This search looks for the strain along [001] under uniaxial stress that brings the mean nearest-neighbour distance of Na2Se (antifluorite) to 2.903 Å within 0.001 Å. All runs use LDA in SIESTA. Only the settings -3, -1.5, 0, +1.5 and +3 % were available for the runs.

With the setting at +1.5 %, the first result is 2.895 Å. So far the result is too low, and because stretching a crystal usually moves its atoms apart, the search moves to +3 %. There the calculation gives 2.902 Å. Here the target of 2.903 Å is met within the tolerance, after two runs in total.